## Selection of a crystal with a required maximum zone-centre phonon frequency without LO shift from crystals that contain molybdenum

The aim is to identify, among 10 crystals that contain molybdenum, one whose maximum zone-centre phonon frequency without LO shift equals 485 cm⁻¹ within 30 cm⁻¹. Each candidate is calculated separately in SevenNet 0.13.0 using SevenNet-l3i5. Earlier calculations provide the volume per atom for every candidate, as given in the following table.

| candidate | structure | volume per atom (Å³) |
|---|---|---|
| NbMoTe2Se2 | P2/m | 26.52 |
| CsLiMoO4 | F-43m | 22.51 |
| TiMoN2 | Pmm2 | 10.21 |
| WMo3Si8 | Immm | 13.63 |
| MoGeH2O6 | R-3 | 8.43 |
| RuMoCN | P6_3mc | 10.76 |
| ZrMo2Si2 | I4/mmm | 16.69 |
| MoSiGe | P4/mmm | 14.61 |
| ZrTi2MoO8 | C222 | 13.08 |
| ZrMoSe8 | P422 | 23.91 |

Previous results for crystals that contain molybdenum suggest that the maximum zone-centre phonon frequency without LO shift is mostly lower when the volume per atom is larger, and the candidates are chosen accordingly.

The initial calculation, for ZrMoSe8, returns 221 cm⁻¹.

Too low. The search turns to ZrMo2Si2, whose volume per atom of 16.69 Å³ is smaller, and finds 496 cm⁻¹.

This is close enough to the target of 485 cm⁻¹, and the search concludes with this crystal after two runs.